Here we search for the strain along [001] under uniaxial stress that gives SrO2 (Cmcm) a volume per atom of 17.44 Å³, to within 0.01 Å³. The calculations are done with r2SCAN, using the unnamed plane-wave code. Before we look for an answer, keep in mind that calculations can only be run at a fixed set of settings, namely 0, +0.75, +1.5 and +2.25 %.

We begin at 0 %. This first run gives 17.38 Å³. At this point the result is too low. Here a basic fact helps us: stretching a crystal usually gives it more volume. Following it, we choose +1.5 % for the next run and obtain 17.52 Å³. The last two runs define a straight line, and that line reaches the target near +0.64 %. The closest setting on offer is +0.75 %. It gives 17.44 Å³. This is within the tolerance, so we stop. In total the search needed three runs.